The search covers 9 crystals that contain nitrogen, looking for an effective hole mass of 0.920 mₑ with a tolerance of 0.040 mₑ. Each candidate is calculated separately with r2SCAN in VASP 6.6.1. Geometries come from a separate, earlier relaxation with PBEsol. The table below lists the minimum direct gap of every candidate, taken from earlier calculations.

| candidate | structure | minimum direct gap (eV) |
|---|---|---|
| ScAlN2 | P2/m | 1.074 |
| Li2SeC2SN2 | Pm | 4.532 |
| AlInAsN3 | P2_1 | 1.736 |
| AlBAsN | R3m | 1.007 |
| AlGaInN3 | P3m1 | 1.122 |
| ScInN2 | R3m | 1.731 |
| YScInN3 | I4mm | 1.071 |
| YAl2GaN4 | P-42m | 3.064 |
| YSc2InN4 | I-4m2 | 1.162 |

Within crystals that contain nitrogen, those with a larger minimum direct gap have mostly shown a larger effective hole mass in earlier results, and the selection follows this rule. For YScInN3, the first candidate, the result is 0.407 mₑ. The next candidate, AlInAsN3, has a larger minimum direct gap of 1.736 eV, chosen because the last result was too low. Its result is 1.652 mₑ. Joining the last two points by a straight line gives about 1.345 eV as the minimum direct gap for the target. Among those left, YSc2InN4 at 1.162 eV is nearest, with a result of 0.426 mₑ. This is too low, so a crystal with a larger minimum direct gap is next: ScInN2, with 1.731 eV. It gives 0.931 mₑ. This is the crystal that matches 0.920 mₑ, found after four runs.